The search concerns Li2O (antifluorite) and asks which biaxial strain in the (110) plane brings its minimum direct gap to 6.09 eV, within 0.02 eV. The answer is obtained from r2SCAN calculations in the unnamed plane-wave code. Calculations are available only at 0, +0.8, +1.6 and +2.4 %.

Initially, a run is made at +1.6 %. It returns 5.96 eV.

This is below the target. As a single run does not show which direction to take, a second run is made at +0.8 %. It gives 6.08 eV.

The result meets the target of 6.09 eV within the tolerance, so the search stops after two runs.